# Dependence of the density of Nb2SiC (P4/mmm) on biaxial strain in the (001) plane

At which biaxial strain in the (001) plane does Nb2SiC (P4/mmm) attain a density of 6.89 g/cm³, to within 0.02 g/cm³? This was determined from MACE-MPA-0 calculations performed with MACE. Calculations are available only at the following settings: -2, -1, 0, +1 and +2 %.

At 0 %, the calculation gives 6.71 g/cm³.

Because stretching a crystal usually lowers its density, a value that is too low indicates on which side the target lies. The next run was therefore made at -1 % and yielded 6.82 g/cm³.

A straight line through the last two runs reaches the target at about -1.6 %. The nearest available setting, -2 %, gives 6.94 g/cm³.

Neither -2 % nor -1 %, although adjacent and bracketing the target of 6.89 g/cm³, yields a result within the tolerance. The closest is obtained with -2 %, at 6.94 g/cm³. A linear estimate between the two results gives about -1.6 % for the point at which the target would be met.

The complete set of runs is given in the following table, ordered as they were performed.

\begin{tabular}{lr}
\hline
strain (\%) & density (g/cm³) \\
\hline
0 & 6.71 \\
-1 & 6.82 \\
-2 & 6.94 \\
\hline
\end{tabular}